# Finding the strain along [11-20] under uniaxial stress that gives ZrB2 (P6/mmm) a chosen volume per atom

At what strain along [11-20] under uniaxial stress does the volume per atom of ZrB2 (P6/mmm) reach 10.342 Å³, within 0.009 Å³? We answer this with calculations using r2SCAN in the unnamed code. Only the following settings are available for runs: -0.8, 0, +0.8 and +1.6 %.

The first run, at 0 %, gives 10.284 Å³.

At this stage the value is too low. Physics helps with the next step: stretching a crystal usually gives it more volume. We therefore choose +1.6 %, which gives 10.400 Å³.

Drawing a straight line through the last two results, we expect the target near +0.80 %. We run at +0.8 %, the closest setting available, and obtain 10.342 Å³.

This result is close enough to the target of 10.342 Å³, and we stop here after three runs.

The following table gathers each run mentioned above, arranged in the order in which it was made.

| strain (%) | volume per atom (Å³) |
|---|---|
| 0 | 10.284 |
| 1.6 | 10.400 |
| 0.8 | 10.342 |